At which biaxial strain in the (001) plane does MnAu2 (I4/mmm) reach a volume per atom of 16.177 Å³, within 0.020 Å³? Runs with PBEsol in ABINIT answer this. The grid of settings is fixed at 0, +0.8, +1.6 and +2.4 %, so every run has to use one of these.

Run 1: 0 %, result 16.073 Å³. As stretching a crystal usually gives it more volume, a value that is too low calls for a step toward +0.8 %. That run gives 16.164 Å³. That meets the target of 16.177 Å³ within tolerance. Search closed after two runs.